## Picking a crystal from point defects in crystals that contain tin to match a set substitution energy

I search 13 point defects in crystals that contain tin for a substitution energy of 0.9 eV, allowing 0.1 eV. One candidate at a time, I compute the substitution energy with optB88-vdW in CP2K. Earlier calculations give the change in volume per atom of each candidate, as listed below.

| candidate | crystal structure | defect | change in volume (%) |
|---|---|---|---|
| BaAu2SnS4 | C222_1 | In-doped, cell of 32 atoms | -1.432 |
| PtSnSe4 | P-3m1 | Sb-doped, cell of 24 atoms | -0.072 |
| GeSn | P3m1 | Si-doped, cell of 24 atoms | -0.785 |
| SnC | wurtzite | Al-doped, cell of 36 atoms | -1.477 |
| Sn | diamond | Si-doped, cell of 32 atoms | -1.736 |
| SnSe2 | CdI2 type | Ir-doped, cell of 27 atoms | -3.572 |
| Si2GeSn | P3m1 | Bi-doped, cell of 32 atoms | 1.202 |
| ReSnS4 | P-6m2 | Br-doped, cell of 24 atoms | 2.004 |
| Ga4SnO8 | C2/m | Pb-doped, cell of 26 atoms | 4.017 |
| Sn2TeS3 | P3m1 | As-doped, cell of 24 atoms | -0.714 |
| NbSnSe2S2 | P3m1 | Ta-doped, cell of 24 atoms | -0.013 |
| Ge2SnTe2Se | P3m1 | Ga-doped, cell of 24 atoms | -0.533 |
| SnSb2Te4 | R-3m | Se-doped, cell of 28 atoms | -0.969 |

Among point defects in crystals that contain tin, a larger change in volume per atom has mostly gone with a higher substitution energy in earlier results, and this guides my choice.

The first candidate is Sb-doped PtSnSe4. Its substitution energy is 0.6 eV. To bring the value up I need a larger change in volume per atom, so I calculate Ta-doped NbSnSe2S2 (-0.013 %) and find -0.1 eV. Contrary to the rule of thumb, Ta-doped NbSnSe2S2 brings me further from the target. I note that the change in volume per atom is not all that counts and carry on. Since that falls short, I pick Bi-doped Si2GeSn, with the larger change in volume per atom of 1.202 %. Its result is 0.9 eV. This is the crystal I was looking for, found after three runs.